Finding the strain along [001] under uniaxial stress at which Li2Se (antifluorite) reaches a target uniaxial stress

Target: a uniaxial stress of 0.5 GPa ± 0.1 GPa for Li2Se (antifluorite). Runs with PBEsol in GPAW 26.7.0 vary the strain along [001] under uniaxial stress until the target is met. Runs are possible only at -1.6, -0.8, +0.8 and +1.6 %.

Starting at -0.8 %, the calculation returns -0.5 GPa. The current result is too low. It is known that more stretching needs more tensile stress. This points to +1.6 %, which gives 0.9 GPa. A straight line through the last two results puts the target at roughly +0.91 %. At +0.8 %, the nearest setting available, the value is 0.5 GPa. The value falls within the tolerance. No further run is needed.